**Effective hole mass across crystals of space group I-42m: finding a match to the target**

Here 12 crystals of space group I-42m are screened for an effective hole mass of 3.4 mₑ, with a tolerance of 0.1 mₑ, by calculating one candidate after the other with PBEsol in SIESTA.

Here are the values of minimum direct gap for the candidates, all from earlier calculations:

```
candidate	minimum direct gap (eV)
ScAl2BiO6	2.581
CdAu2SiS4	0.303
Na2CdSnSe4	1.503
K2CaSiO4	3.889
KLaHf2O6	4.013
NaLaHf2O6	4.020
Al3InP4	1.586
Na2CaSiO4	4.492
LaYAl2O6	3.607
Na2CdSnS4	2.109
LuScAl2O6	3.022
Mg2AlAuTe4	1.244
```

In earlier results for crystals of space group I-42m, those with a larger minimum direct gap have mostly had a larger effective hole mass as well, and this guides the choice here.

1. The search begins with Mg2AlAuTe4, for which the effective hole mass is 0.3 mₑ.
2. The value falls short, so the next choice is Na2CaSiO4, whose minimum direct gap of 4.492 eV is larger. Its result is 3.4 mₑ.

That matches the target of 3.4 mₑ, and the search ends after two runs.